This search looks among 12 crystals that contain oxygen for a maximum zone-centre phonon frequency without LO shift of 565.12 cm⁻¹ within 20.00 cm⁻¹. Candidates are taken one by one, and each is calculated with vdW-DF-C09 in SIESTA.

The volume per atom of each candidate is known from earlier calculations and is listed in the table below.

```json
[
  {"candidate": "LiSbSO", "structure": "R3m", "volume per atom (Å³)": 16.1},
  {"candidate": "NaAgO2", "structure": "C2/m", "volume per atom (Å³)": 12.7},
  {"candidate": "MgSc3O", "structure": "Pm-3m", "volume per atom (Å³)": 17.7},
  {"candidate": "Ca2SO", "structure": "P4/mmm", "volume per atom (Å³)": 18.5},
  {"candidate": "Li2TaSbO6", "structure": "R-3", "volume per atom (Å³)": 10.7},
  {"candidate": "Ba2TaAlO6", "structure": "Fm-3m", "volume per atom (Å³)": 12.6},
  {"candidate": "MgZn2O3", "structure": "I-4m2", "volume per atom (Å³)": 12.0},
  {"candidate": "AgIO4", "structure": "I-42m", "volume per atom (Å³)": 15.3},
  {"candidate": "Sr3SiO", "structure": "Pm-3m", "volume per atom (Å³)": 24.9},
  {"candidate": "MgO", "structure": "rock salt", "volume per atom (Å³)": 9.5},
  {"candidate": "IrO2", "structure": "rutile", "volume per atom (Å³)": 10.6},
  {"candidate": "TiO2", "structure": "Pbcn", "volume per atom (Å³)": 10.2}
]
```

Among crystals that contain oxygen, a larger volume per atom has mostly gone with a lower maximum zone-centre phonon frequency without LO shift in earlier results. This guides which candidate to try next.

First, MgZn2O3 is calculated, with a result of 599.38 cm⁻¹.

Because the last result is too high, the next choice is NaAgO2, a crystal with a larger volume per atom (12.7 Å³). It gives 558.12 cm⁻¹.

With this result inside the tolerance, the search stops here, after two runs.